Finding the share of Sb replaced by As that gives In4Sb3P (Pmm2) a desired formation energy

The question addressed here is at which share of Sb replaced by As the formation energy of In4Sb3P (Pmm2) reaches -0.1994 eV/atom, within 0.0060 eV/atom, and it is answered by PBE calculations in SIESTA. Calculations are available only at 0, 33.3, 66.7 and 100 %, so the answer can be given only in terms of these settings.

Starting at 0 %, the first run returns -0.1244 eV/atom. The opening run used a setting at the limit of the range, and its value turned out to be too high. This left only one side of the range open, so the search moved on to 33.3 %, where the value was -0.1586 eV/atom. The last two runs, joined by a straight line, suggest that the target lies at about 73 %. The next run therefore uses 66.7 %, the nearest setting available, and gives -0.1952 eV/atom. This lies within the tolerance of the target, and the search therefore ends here.